Using UPET with PET-OMat-S, we calculate the mean nearest-neighbour distance of 13 crystals that contain platinum one by one until one comes to 2.933 Å, within 0.020 Å.

The table below lists the mean atomic mass of each candidate, which is already known:

```
candidate          mean atomic mass (u)
LiPt7 (Fm-3m)                       172
CoNi2PtSi4 (Pm)                      60
Ni2Pt3Ir5 (Cm)                      166
Ni3Pt (R-3m)                         93
Fe3Co3Pt2 (Pmmm)                     92
CoPt2RuSi4 (Pm)                      83
Mn3Fe2Pt3 (P-4m2)                   108
Co2NiPtSi4 (Pmm2)                    60
CoPt3SiGe3 (Pm)                     111
Tl4Pt (Im-3m)                       203
ZnInPt (Imma)                       125
FeCoPt2 (F-43m)                     126
Pt4Bi7Sb (R3)                       197
```

For crystals that contain platinum, earlier results link a higher mean atomic mass to a larger mean nearest-neighbour distance in most cases. Candidates are picked with this in mind. First, FeCoPt2: the result is 2.639 Å. The result falls short of the target. We move to a higher mean atomic mass and take Tl4Pt (203 u), which yields 2.920 Å. That meets the target of 2.933 Å within the tolerance. The search ends here, after two runs.